**The biaxial strain in the (001) plane that gives Nb5Ge3 (I4/mcm) a chosen strain normal to the plane**

For Nb5Ge3 (I4/mcm), the strain normal to the plane depends on biaxial strain in the (001) plane. The aim is a value of 1.57 %, within 0.20 %. The calculations are done with r2SCAN in VASP. The settings at which a calculation may be performed are restricted to -2, -1, +1 and +2 %.

The search begins at +1 %. There the value is −0.75 %. So far the result was too low. It is known that a crystal that is stretched in a plane usually gets thinner across it. That pointed to −2 % as the next setting. The run gave 1.70 %. The result 1.70 % at −2 % is close enough to 1.57 %. It took two runs to get there.